The question is at which pressure the change in volume per atom of AlB2N3 (Amm2) reaches -3.20 %, within 0.30 %. Calculations with PBE+D3(BJ) in VASP are used to answer it. It should be recorded that runs were possible at 1, 2, 3 and 4 GPa and at no other settings.

Starting at 2 GPa, the calculation yielded -5.67 %. As the value is too low and the direction is not yet known, a second point was calculated at 3 GPa. The result was -7.64 %. A linear estimate from the last two results places the target near 0.7 GPa. The run at 1 GPa, the closest setting available, gave -3.23 %. The target is thus met within the tolerance, and the search concludes.